# Looking for a target volume per atom among crystals of space group R32

Here's the question. We have 10 crystals of space group R32. Which one has a volume per atom of 10.733 Å³, within 0.300 Å³? We calculate the volume per atom with r2SCAN in the unnamed plane-wave code, one candidate at a time. First, the mean atomic mass. We already have it for all of them:

```
candidate    mean atomic mass (u)
BaSr2Pt3Sb3                 140.3
BaSc2B2O7                    30.1
MgAl2SnO6                    29.3
VW2N3                        76.8
LaYAl2O6                     37.8
Ti3W5                       132.9
InPd5                       107.8
Ta3P2C                      102.8
MgZrAl2O6                    26.5
BaLa2TiO6                    55.9
```

Earlier results for crystals of space group R32 show a pattern. Those with a higher mean atomic mass mostly have a larger volume per atom. We use that to pick the next candidate. We start with BaSr2Pt3Sb3. Its volume per atom comes out at 28.034 Å³. That's above the target. We go for a lower mean atomic mass: MgZrAl2O6, with 26.5 u. Result: 9.400 Å³. From the last two points, a straight line gives a mean atomic mass of roughly 34.6 u. LaYAl2O6 is closest among the rest, at 37.8 u. We get 10.546 Å³. That matches 10.733 Å³. This is the one. It took three runs.